Worked example: choosing among crystals that contain rhodium by Grüneisen parameter

Which of 15 crystals that contain rhodium has a Grüneisen parameter of 1.40, to within 0.03? We calculate the Grüneisen parameter for one candidate at a time, using PBEsol in Quantum ESPRESSO 7.5. The bulk modulus of every candidate is already known from earlier calculations, and the values are collected in the following table.

```
candidate	structure	bulk modulus (GPa)
Mg2AgRh	Heusler	99
ScAlRh2	P4/mmm	180
Al4RhIr3	Im-3m	238
BeRh	CsCl type	230
Al3Rh	Cu3Au type	147
Li2InRh	F-43m	80
BaRh2P2	I4/mmm	97
LiRhO2	R-3m	131
TaRh3	Cu3Au type	295
NaRhO2	R-3m	129
Mg4AuRh3	Im-3m	122
Al2NiRh	P4/mmm	191
YRh	CsCl type	122
Na2LiRh3O6	C2/m	128
NbRh3	Cu3Au type	284
```

To guide the choice, we use what earlier results for crystals that contain rhodium show, namely that a higher bulk modulus usually comes with a larger Grüneisen parameter.

For Mg4AuRh3, our first candidate, the result is 1.82.

The value lies above the target, so the next candidate should have a lower bulk modulus. We take BaRh2P2, with 97 GPa, and obtain 1.55.

Joining the last two results by a straight line, we expect the target near a bulk modulus of 83 GPa. The closest remaining candidate is Li2InRh, at 80 GPa, which yields 1.39.

We have therefore found the crystal we were looking for, after three runs in total.